## Which pressure brings AlNi (CsCl type) to the wanted lattice parameter a?

This report tracks a search: we vary the pressure for AlNi (CsCl type) until its lattice parameter a reaches 2.852 Å within 0.002 Å, calculating with PBEsol in GPAW. We restrict the search to 0, 1.5, 3 and 6 GPa, since the setup allows runs at these settings only.

The first result is 2.836 Å, at 6 GPa. The current value is too low, and pressure usually shortens the lattice parameters. The next run therefore uses 1.5 GPa and returns 2.858 Å. Drawing a straight line through the last two results, we expect the target at about 2.7 GPa. The closest setting we can use is 3 GPa, which gives 2.851 Å. The value is close enough to 2.852 Å, so no further runs follow.